We seek the biaxial strain in the (0001) plane at which Mg2ScSe3F (P-6m2) has a mean nearest-neighbour distance of 2.5446 Å, to within 0.0040 Å. The answer comes from WC calculations run in SIESTA 5.4.2. The accessible settings are limited to -3, -1.5, 0, +1.5 and +3 %.

The initial run is made at 0 % and gives 2.5668 Å.

Because stretching a crystal usually moves its atoms apart, the search can respond to a value that is too high in a definite way. It continues with −1.5 %. That run gives 2.5454 Å. This result is within the tolerance. No further run is needed.